Among 12 crystals of three elements, which one reaches a minimum direct gap of 5.43 eV within 0.20 eV? rev-vdW-DF2 calculations in CP2K 2026.2 test one candidate at a time.

Each candidate's mean nearest-neighbour distance, as found in earlier calculations, appears in the table below.

```
candidate  structure  mean nearest-neighbour distance (Å)
Pb2TeSe       P4/mmm                               3.2178
NaSrSb         P-62m                               3.2586
GeBi2Te4         R3m                               3.0725
W3MoSe8         Pmm2                               2.5509
BNO4             I-4                               1.4159
Hf5Se7S3          Cm                               2.5955
MoSeS            R3m                               2.4679
NaNbS2      P6_3/mmc                               2.5923
LaYO3           P3m1                               2.3310
Li2SiO3       Cmc2_1                               1.7326
Al5InP6         P3m1                               2.3978
PbIF          P4/nmm                               2.8660
```

Earlier results for crystals of three elements show that those with a larger mean nearest-neighbour distance mostly have a smaller minimum direct gap. This guides the choice among the candidates. The search starts with MoSeS, which gives 1.59 eV. This is too low, so the next candidate has a smaller mean nearest-neighbour distance: BNO4, at 1.4159 Å. It gives 6.05 eV. By a linear estimate, the target lies at a mean nearest-neighbour distance of about 1.5621 Å. The next candidate is Li2SiO3, nearest at 1.7326 Å, with a result of 5.44 eV. This crystal meets the target of 5.43 eV within the tolerance and is the one that was looked for.